Objective: identify which of 9 crystals that contain niobium has a transverse speed of sound of 3.6 km/s, within 0.1 km/s. The transverse speed of sound is calculated for one candidate at a time with LDA in SIESTA.

Values of volume per atom for all candidates are available from earlier calculations and are given in the table.

```
candidate           volume per atom (Å³)
TaNbTe8 (P422)                     28.11
Sr2TiNbO6 (P4/mmm)                 12.15
NbIr (P4/mmm)                      15.28
NbMo (CsCl type)                   16.06
KNbO3 (R3m)                        12.48
Nb3W (P2/m)                        16.67
NbS (NiAs type)                    14.98
SrNb2PbO6 (Fm-3m)                  12.81
LiNbO3 (R3c)                       10.24
```

For crystals that contain niobium, earlier results indicate that volume per atom and transverse speed of sound mostly move in opposite directions: a larger volume per atom goes with a lower transverse speed of sound. This relation is used to select candidates. Run 1, Sr2TiNbO6: 4.5 km/s. Since the value exceeds the target, the search moves to a larger volume per atom. Nb3W, at 16.67 Å³, gives 2.0 km/s. Joining the last two results by a straight line gives a volume per atom of about 13.78 Å³ for the target. The closest candidate left is SrNb2PbO6, at 12.81 Å³, which yields 3.0 km/s. Below target. Selecting a smaller volume per atom: KNbO3, volume per atom 12.48 Å³, result 3.8 km/s. The search ends here without a candidate. According to the rule that guided it and the values computed so far, the wanted crystal would have a volume per atom from 12.48 Å³ to 12.81 Å³, and none of the candidates not yet computed lies in that interval. Of the crystals computed, KNbO3 came closest, at 3.8 km/s.